At which biaxial strain in the (010) plane does the minimum direct gap of MgCdF4 (Cmmm) reach 4.31 eV, within 0.02 eV? This was determined with PBEsol calculations in Quantum ESPRESSO 7.5. Only the settings -3, -1.5, 0, +1.5 and +3 % were accessible in the calculations.

The search begins at -3 %, where the result is 4.44 eV. The first run was made at one end of the available range, and its result was too high. Only settings on one side of it therefore remain, and the next run uses 0 %, which gives 4.28 eV. As -3 % and 0 % give results on either side of the target, the search continues at -1.5 %, which lies between them. The value there is 4.36 eV. For the neighbouring settings -1.5 % and 0 %, the results lie on either side of 4.31 eV, yet neither is close enough. The search therefore ends without a match. The nearest result, 4.28 eV, belongs to 0 %, and a linear estimate puts the target at about -0.6 %.